**Searching crystals of four elements for a crystal with a given effective electron mass**

Among 11 crystals of four elements, we look for an effective electron mass of 0.422 mₑ within 0.040 mₑ, running mBJ calculations in VASP 6.6.1 for one candidate at a time. All structures have already been relaxed with HSE06, and we use them as they are. For each candidate, the band gap is already known from earlier calculations:

```
candidate          band gap (eV)
LuScTa2O8 (I-4m2)           5.03
Al4Sb2AsP (Cm)              1.51
GaCd2AuS4 (I-42m)           1.49
LuScNb2O8 (I-4m2)           4.49
Li8SnPbO8 (Amm2)            3.49
Mg3BeGe4P8 (C2)             1.83
Ba2TaAlO6 (Fm-3m)           4.81
CaTaNO2 (P4mm)              3.37
MgBe3Ge4P8 (C2)             1.73
LiAl2AgSe4 (I-4)            3.02
LiAl2AgTe4 (I-4)            2.64
```

The choice follows a trend from earlier results for crystals of four elements: where the band gap is larger, the effective electron mass is mostly larger. The first candidate is LuScTa2O8, and its effective electron mass comes out at 1.561 mₑ. The last value lies above the target, so the next candidate needs a smaller band gap. We choose MgBe3Ge4P8 (1.73 eV), which gives 0.577 mₑ. We are above the target and move to a smaller band gap: GaCd2AuS4, at 1.49 eV, yields 0.211 mₑ. By linear estimate from the last two results, the target lies near a band gap of 1.63 eV. The closest remaining candidate, Al4Sb2AsP at 1.51 eV, gives 0.395 mₑ. This crystal meets the criterion, and the search closes.